This search seeks the strain along [100] under uniaxial stress at which the band gap of Ba2TiPbO6 (Amm2) equals 1.537 eV within 0.030 eV, computed with r2SCAN+rVV10 in the unnamed code. The accessible settings are restricted to -4.5, -3, -1.5 and 0 %.

At 0 %, the result is 1.020 eV. Since the first run used an end setting and fell short, the remaining candidates lie on one side only. The next run, at −3 %, gives 1.459 eV. The direction is right, the step too small. At −4.5 %, further on, the result is 1.547 eV. This is within tolerance, and the search ends.